Looking through crystals that contain oxygen for a given band gap

Let's find which of 14 crystals that contain oxygen reaches a band gap of 3.6 eV, within 0.2 eV. The band gap of each candidate comes from PBEsol in ABINIT 10.8.3, one at a time.

The table below lists the formation energy for every candidate, taken from earlier calculations.

| candidate | structure | formation energy (eV/atom) |
|---|---|---|
| LuAlO3 | P2_1/m | −3.199 |
| LiMoO2 | R-3m | −1.950 |
| Mg2HfTiO6 | I4/m | −2.863 |
| GaCuTeO | P3m1 | −0.415 |
| LiCuO | Cmcm | −1.094 |
| LuYScAlO6 | R3 | −3.404 |
| Hf4O | Pm-3m | −1.112 |
| ZrHfTiPb3O9 | P3m1 | −2.499 |
| SiO2 | I4/mmm | −2.855 |
| Na2SnO3 | Cmcm | −1.612 |
| Ba2ZrHfO6 | P4/mmm | −3.413 |
| KLiTa2O6 | R32 | −2.707 |
| LiSiBO4 | I-4 | −2.658 |
| HfSiSn2O8 | Immm | −2.339 |

So for crystals that contain oxygen, the earlier results suggest a rule: when the formation energy is higher, the band gap is mostly smaller. We use that to pick candidates.

The first candidate is LiMoO2, which gives 0.0 eV. We're under the target, so the next candidate should have a lower formation energy. LuYScAlO6 has −3.404 eV/atom, and it comes out at 4.4 eV. A linear estimate from the last two results points to a formation energy of roughly −3.140 eV/atom. So we take LuAlO3, whose formation energy is −3.199 eV/atom, and get 3.7 eV. This result falls within the tolerance, which makes this crystal the one being looked for.